**A search over crystals that contain zinc for a set mean nearest-neighbour distance**

We have 14 crystals that contain zinc. We look for one with a mean nearest-neighbour distance of 2.1950 Å, within 0.0300 Å. Each candidate is calculated separately with PBEsol, using VASP. The mean atomic mass is known in advance for each crystal. Here are the values.

```
candidate     structure  mean atomic mass (u)
Zn3Cd4HgTe8          C2                   117
ZnBeHg2            P2_1                   119
Pr2ZnO4          I4/mmm                    59
ZrZn3          P6_3/mmc                    72
ZnHgSeSO8            Pm                    42
ScZnGaO4           Imma                    35
Mg2ZnTeSe2         Immm                    67
Mg3ZnO4            R-3m                    25
MgZn2SnO4            P1                    42
ZrZnCu2Se4         Aem2                    75
Mg2Zn6TeSeS6         Cm                    52
ZnCdSn2Sb4          I-4                   113
Mg2ZnSn2           P2/c                    70
ZnCu2GeTe4         Ama2                    97
```

For crystals that contain zinc, earlier results link the two properties: a higher mean atomic mass mostly comes with a larger mean nearest-neighbour distance. This tells us which candidate to try. First we calculate ZrZn3. This gives 2.6949 Å. We are too high. A crystal with a lower mean atomic mass should help. Mg3ZnO4 has 25 u and gives 2.1058 Å. Draw a straight line through the last two points. It meets the target near a mean atomic mass of 32 u. The closest remaining candidate is ScZnGaO4 (35 u). The result is 2.0050 Å. For ScZnGaO4 the value moved the wrong way. The rule of thumb fails here. The mean atomic mass alone does not decide the result. We continue. We are too low. A crystal with a higher mean atomic mass should help. Pr2ZnO4 has 59 u and gives 2.1754 Å. This crystal meets the target of 2.1950 Å. We stop after four runs.